Among 10 crystals with the hcp structure, one with a maximum zone-centre phonon frequency without LO shift of 203.29 cm⁻¹, within 7.00 cm⁻¹, is wanted. Calculations with LDA in SIESTA treat one candidate at a time. The volume per atom of each candidate has been calculated before. The table that follows reports these results.

```
candidate  volume per atom (Å³)
Ir                       13.926
Y                        29.899
Au                       16.619
Hf                       20.716
Rh                       13.364
Ni                       10.040
Pt                       14.842
Sc                       22.517
V                        12.992
Nb                       17.704
```

Among crystals with the hcp structure, a larger volume per atom has in earlier results mostly gone together with a lower maximum zone-centre phonon frequency without LO shift. The search draws on this tendency.

A first calculation for Rh gives a maximum zone-centre phonon frequency without LO shift of 263.69 cm⁻¹. This is too high, so a crystal with a larger volume per atom comes next. It is Au, with a volume per atom of 16.619 Å³, and it gives 176.63 cm⁻¹. A straight line through the last two results puts the target at a volume per atom of about 15.622 Å³. Among the remaining candidates, Pt comes nearest with 14.842 Å³, and it gives 193.30 cm⁻¹. The last two results define a straight line. It reaches the target at a volume per atom of roughly 13.777 Å³, so Ir, at 13.926 Å³, is next. Its value is 207.53 cm⁻¹. This value is close enough to the target of 203.29 cm⁻¹. The search among the crystals ends here.